## Which of the crystals that contain germanium has the minimum direct gap we are after?

The search is for one of 12 crystals that contain germanium with a minimum direct gap of 0.858 eV, give or take 0.200 eV. Each candidate is calculated in turn with r2SCAN in VASP. The table below collects the mean nearest-neighbour distance of each candidate, taken from earlier calculations.

```
candidate          mean nearest-neighbour distance (Å)
ZnCu2GeS4 (I-42m)                               2.2733
Hf2GeO6 (Immm)                                  2.1033
BaGeF6 (R-3m)                                   1.9304
RuGe (P2_13)                                    2.4510
GeSnSeS (R3m)                                   2.6732
GeO2 (I4/mmm)                                   1.7195
NaLaGe2O6 (I-42m)                               2.0113
Zr2GeO6 (C222)                                  1.8441
Ge3PbO8 (C2/m)                                  1.9134
GeSnSe2 (Cmc2_1)                                2.6426
Si2Ge (Imma)                                    2.3695
GeO2 (P6_3/mmc)                                 1.7166
```

The choice is guided by a pattern seen earlier in crystals that contain germanium. Those whose mean nearest-neighbour distance is larger mostly have a smaller minimum direct gap. GeSnSe2 goes first, and its minimum direct gap comes out at 0.475 eV. The result is below the target, so we turn to a crystal with a smaller mean nearest-neighbour distance, namely RuGe (2.4510 Å), which gives 0.296 eV. Contrary to the rule of thumb, RuGe takes us further from the target. The mean nearest-neighbour distance is clearly not the whole story, but the search continues. Since the value falls short, we look for a smaller mean nearest-neighbour distance and choose ZnCu2GeS4, with 2.2733 Å. Its result is 0.790 eV. That matches the target of 0.858 eV, so this crystal is the one the search was after.